# Picking a crystal by its Debye temperature from crystals that contain cadmium

Using HSE06 in the unnamed plane-wave code, I calculate the Debye temperature of 11 crystals that contain cadmium one by one until one comes to 187.5 K, within 10.0 K.

The table below lists the volume per atom of each candidate, taken from earlier calculations.

```
candidate           volume per atom (Å³)
ZnCdSn2O6 (R3)                     11.82
Zn2CdCo6Si3 (Cmmm)                 11.35
CdSnO3 (R3c)                       12.34
CdTe (R3m)                         35.36
Cd5PbS6 (C2/m)                     21.27
Cd3PbS4 (Pm-3m)                    21.87
CdPb5S6 (C2/m)                     25.60
GaCdCuS3 (Cm)                      20.97
CdGeSe2 (P4/mmm)                   22.54
ZrCdN2 (P3m1)                      13.77
La2CdCu (P4/mmm)                   27.64
```

For crystals that contain cadmium, a larger volume per atom has mostly gone with a lower Debye temperature in earlier results, and this guides my choice.

For CdGeSe2, the first candidate, I get a Debye temperature of 284.2 K. I need a lower value, so I go to a crystal with a larger volume per atom. For La2CdCu, with 27.64 Å³, I get 188.0 K. So this crystal is the one I wanted, and I stop here.